A wanted density of states near the Fermi level among crystals that contain lanthanum

Target: a density of states near the Fermi level of 0.518 states/eV per atom, within 0.010 states/eV per atom. Candidates: 12 crystals that contain lanthanum. I calculate them one by one with LAK, in VASP. The geometries come from an earlier PBE relaxation. I already have the mean atomic mass for each candidate. It is listed here:

| candidate | structure | mean atomic mass (u) |
|---|---|---|
| La2CuAgSb4 | P-4m2 | 117 |
| La2MoN2O2 | P-6m2 | 62 |
| La2InAgAu4 | R-3m | 161 |
| La2AlAgAu4 | R-3m | 150 |
| NaLaBi | I4/mmm | 124 |
| La2AlNiO6 | P4/mmm | 46 |
| KLaBi | I4/mmm | 129 |
| La2AgAu4Sn | R-3m | 162 |
| BaLaBi | I4/mmm | 162 |
| LaTiSO2 | P4/mmm | 50 |
| KLaPt2Sb2 | Pmm2 | 135 |
| LaFeSO2 | P4/mmm | 52 |

Previous results for crystals that contain lanthanum link mean atomic mass and density of states near the Fermi level. Those with a higher mean atomic mass mostly have a higher density of states near the Fermi level, and I choose on that basis. First candidate: LaFeSO2. Result: 0.259 states/eV per atom. That is below the target. Next is NaLaBi, with a higher mean atomic mass of 124 u. Result: 0.475 states/eV per atom. The last two results, joined by a straight line, point to a mean atomic mass of about 138 u. I pick KLaPt2Sb2, at 135 u, and get 0.512 states/eV per atom. This crystal meets the target. Done after three runs.